# Ga2TeSe (single layer): the share of Se replaced by S required for a prescribed maximum zone-centre vibration frequency

We sought the share of Se replaced by S at which the maximum zone-centre vibration frequency of Ga2TeSe (single layer) reaches 307.21 cm⁻¹, within 1.00 cm⁻¹, using r2SCAN calculations in GPAW. Runs can be carried out only at 0, 33.3, 66.7 and 100 %, with no intermediate settings.

Starting at 66.7 %, we obtain 313.83 cm⁻¹. With the value above the target and only one point available, we added a run at 0 %, which yields 299.19 cm⁻¹. From a straight line through the last two points, the target should lie at roughly 37 %. The run at 33.3 %, the nearest setting available, yields 307.78 cm⁻¹. The value is within the tolerance, which ends the search.